To find the shear strain between [11-20] and [1-100] that gives GaP (R-3m) a band gap of 1.287 eV within 0.020 eV, I ran a series of GLLB-SC calculations with GPAW. Before these calculations, I relaxed the crystal structures with PBEsol. Only a fixed set of settings could be run, namely 0, +1.5, +3 and +4.5 %.

The first run, at 0 %, gave 1.389 eV.

At the extreme setting used first, the result came out too high. This left settings on one side only, and the following run, at +1.5 %, gave 1.291 eV.

With this value inside the tolerance, I ended the search, having made two runs.